To find the strain along [110] under uniaxial stress that brings the minimum direct gap of SiC (zinc blende) to 4.46 eV (tolerance 0.01 eV), we ran a series of LDA calculations in VASP. Only the settings 0, +0.8, +1.6 and +2.4 % are accessible in the present set of runs.

Our initial setting of 0 % gives 4.53 eV. +1.6 % was tried next, because the first run, made at the end of the range of settings, gave a value that was too high and left candidates on one side only. It gave 4.39 eV. The linear estimate from the last two runs is about +0.80 %. Choosing the nearest setting, +0.8 %, gives 4.46 eV. Since this result is within the tolerance, no further runs were needed. In total, the search took three runs.